Among crystals of space group P3m1 that contain nitrogen, one with the right formation energy

Which of 13 crystals of space group P3m1 that contain nitrogen has a formation energy of -0.759 eV/atom, within 0.080 eV/atom? To find out, the formation energy is calculated with LDA in VASP, one candidate at a time. Earlier calculations give the volume per atom of each candidate, as listed below.

| candidate | volume per atom (Å³) |
|---|---|
| MgVN2 | 10.00 |
| ZnSiN2 | 10.21 |
| Nb4WCN4 | 10.63 |
| ZrHfTaN3 | 10.99 |
| Al2WMoN4 | 10.86 |
| In3AsPN | 22.13 |
| TaWN2 | 12.09 |
| HfTi2CN2 | 10.05 |
| Ta4WCN4 | 10.49 |
| V4WCN4 | 8.72 |
| CdGeN2 | 13.24 |
| Al6SbAs3N2 | 18.77 |
| Zr5Hf3N8 | 11.43 |

The search is guided by earlier results for crystals of space group P3m1 that contain nitrogen, in which a larger volume per atom usually came with a higher formation energy.

The search starts with MgVN2, whose formation energy turns out to be -1.078 eV/atom. The result is too low. Aiming higher, we pick a candidate with a larger volume per atom, namely TaWN2 with 12.09 Å³, and obtain -0.704 eV/atom. This is the crystal the search was looking for, found after two runs.